Search over biaxial strain in the (001) plane for a target minimum direct gap of Ba3ZrSn2O9 (P4/mmm)

The question is which biaxial strain in the (001) plane brings the minimum direct gap of Ba3ZrSn2O9 (P4/mmm) to 1.44 eV within 0.02 eV. It is answered by runs with PBE in VASP. Runs are possible only at -1.2, 0, +1.2 and +2.4 %.

The first run, at 0 %, gives 1.55 eV. This is too high. One run does not show which way to go, so a second run follows at +1.2 %. It gives 1.44 eV. This is within the tolerance of the target. The search ends with two runs in total.